Which of 10 crystals that contain aluminium has a formation energy of -0.1458 eV/atom, within 0.0300 eV/atom? The formation energy is calculated with PBEsol in Quantum ESPRESSO, one candidate at a time.

The mean atomic mass of every candidate is already known and is listed below.

```
candidate            mean atomic mass (u)
AlB3P2N2 (P3m1)                        19
Y3Al2InN6 (P31m)                       43
Al3InAsP3 (Pmm2)                       45
ScAl3In2N6 (P31m)                      37
ScAlIn2As4 (P3m1)                      75
Al12BiSb2As3P6 (P1)                    49
AlCuAgPt (Pmmm)                        98
AlAu4 (R-3m)                          163
Al2RhIr (P4/mmm)                       87
Al3InN4 (P6_3mc)                       31
```

In crystals that contain aluminium, as earlier results show, the formation energy is mostly higher where the mean atomic mass is higher. This points to which candidate to take. For the first candidate, Al2RhIr, the calculation gives -1.0104 eV/atom. The value falls short of the target, which points to a crystal with a higher mean atomic mass. AlAu4 has 163 u, and its calculation gives -0.1488 eV/atom. No further crystals need to be checked, since this one is within the tolerance of the target.